The task: among 12 crystals of three elements, find one whose longitudinal speed of sound is 5.144 km/s, within 0.100 km/s. We run SOGGA in VASP 6.6.1 for one crystal at a time.

First, the mean nearest-neighbour distance of every candidate. Earlier calculations give these values:

```
candidate	structure	mean nearest-neighbour distance (Å)
LaLuO3	P-6m2	2.28
CaCuBi	Pnma	2.83
LaScO3	P-6m2	2.21
CaCuBi	half-Heusler	2.84
Y3AlO6	R3	2.03
InAgSe2	I-42d	2.60
CaCuBi	P6_3mc	2.81
Ga6As5N	P31m	2.23
Lu4SeS3	Pm-3m	2.68
CuSi2P3	Imm2	2.22
AgInTe2	I-42d	2.75
Mg3BeSe4	P-43m	2.37
```

To choose, we use what earlier results show for crystals of three elements. Those with a larger mean nearest-neighbour distance mostly have a lower longitudinal speed of sound.

1. Our first calculation is for CuSi2P3. It gives 7.329 km/s.
2. The result is too high. We move to a larger mean nearest-neighbour distance and take Lu4SeS3 (2.68 Å). It gives 4.233 km/s.
3. A linear estimate through the last two points gives a mean nearest-neighbour distance of about 2.54 Å. Among the remaining crystals, InAgSe2 is nearest (2.60 Å). We get 3.565 km/s.
4. InAgSe2 moved us away from the target. The mean nearest-neighbour distance alone does not decide the result. The search continues. We are below the target. So we look for a smaller mean nearest-neighbour distance. Ga6As5N, at 2.23 Å, gives 5.080 km/s.

So the search ends here, after four runs. This is the crystal we wanted.